**Search over pressure for a chosen minimum direct gap of PbSb2O6 (P-31m)**

At which pressure does the minimum direct gap of PbSb2O6 (P-31m) reach 2.330 eV, within 0.004 eV? I answer this with PBEsol calculations in GPAW. Only the following settings can be used for a run: 0, 2.5, 5 and 7.5 GPa.

My first run is at 2.5 GPa and gives 2.359 eV. The value is above the target. With a single run I cannot tell which direction lowers it, so I try 0 GPa next and get 2.391 eV.

From the last two runs, a linear estimate gives roughly 4.8 GPa. I use 5 GPa, as close as the settings allow, and get 2.330 eV. This result is close enough to the target of 2.330 eV, and I end the search after three runs.